This search covers 12 crystals of two elements. The target is a minimum direct gap of 0.788 eV, within 0.100 eV, calculated with PBE+D3 in GPAW for one candidate at a time. Before these calculations, the structures were relaxed with PBE+D3(BJ), which is not the method used here. Each candidate's mean atomic mass is known beforehand and given in the table.

| candidate | structure | mean atomic mass (u) |
|---|---|---|
| Bi2Te3 | R-3m | 160 |
| InSe | R3m | 97 |
| As2Te3 | C2/m | 107 |
| PbO | Pbcm | 112 |
| InSe | C2/m | 97 |
| SnSe2 | CdI2 type | 92 |
| InS | R3m | 73 |
| SnS2 | P6_3mc | 61 |
| As2Se3 | C2/m | 77 |
| SbCl3 | R-3 | 57 |
| CdCl2 | CdI2 type | 61 |
| ZnSe | P4/nmm | 72 |

Previous calculations on crystals of two elements show a tendency for the minimum direct gap to be smaller when the mean atomic mass is higher, and this informs the selection.

The search begins with ZnSe. Its minimum direct gap is calculated as 1.589 eV. The result exceeds the target, so the search turns to a higher mean atomic mass. With SnSe2, whose mean atomic mass is 92 u, the value is 0.819 eV. The crystal therefore meets the requirement, and the search stops after two runs.